For Mo2N (I4_1/amd), we look for the biaxial strain in the (001) plane at which the density comes to 9.18 g/cm³, allowing 0.02 g/cm³ either way. We use MACE-MPA-0 in MACE for each calculation. We can only run the calculations at the following settings: -2, -1, 0, +1 and +2 %. Values in between are not available.

Our first run is at 0 %. It gives 9.27 g/cm³. The value so far is too high. Since stretching a crystal usually lowers its density, the next run uses +2 %, and it gives 9.13 g/cm³.

If we draw a straight line through the last two results, it hits the target at about +1.3 %. We run the nearest available setting, +1 %, and get 9.19 g/cm³. Good, that lies within the tolerance of the target value. The search ends here.